### Target mean nearest-neighbour distance of Si5Ge3 (Amm2): search over biaxial strain in the (001) plane

The mean nearest-neighbour distance of Si5Ge3 (Amm2) is to reach 2.3916 Å, within 0.0020 Å, by choice of the biaxial strain in the (001) plane. Runs use r2SCAN in VASP 6.6.1. The settings open to calculation are 0, +1.5, +3 and +4.5 %, and no others.

The first run, at 0 %, gives 2.3767 Å.

The current value is too low. It is known that stretching a crystal usually moves its atoms apart. The next setting is therefore +1.5 %, giving 2.3918 Å.

This meets the target within the tolerance. The search ends after two runs.

By interpolation, exactly 2.3916 Å corresponds to about +1.48 %.